# Search over strain along [001] under uniaxial stress for the target transverse strain of ZrNF (half-Heusler)

At which strain along [001] under uniaxial stress does the transverse strain of ZrNF (half-Heusler) reach -0.177 %, within 0.020 %? We answer this with PBEsol calculations in Quantum ESPRESSO. The search is limited to the settings -1, -0.5, +0.5 and +1 %.

A first run at +0.5 % returns -0.094 %. Because a crystal that is stretched in one direction usually shrinks across it, a result that is too high points to +1 % as the next setting. That run gives -0.185 %. This value falls within the tolerance, and the search concludes. Interpolated between the runs, exactly -0.177 % lies at roughly +0.956 %.